The question is which strain along [0001] under uniaxial stress gives Al4C3 (R-3m) a volume per atom of 11.37 Å³, within 0.01 Å³. It is answered by calculations with LDA, carried out in SIESTA 5.4.2. Calculations are available only at the following settings: 0, +0.8, +1.6 and +2.4 %.

Starting at 0 %, the result is 11.30 Å³. Because stretching a crystal usually gives it more volume, a value that is too low points the search towards +1.6 %, where the result is 11.44 Å³. A linear estimate from the last two runs puts the target at about +0.80 %. The closest setting available is +0.8 %, and it gives 11.37 Å³. This is within the tolerance, and the search ends after three runs.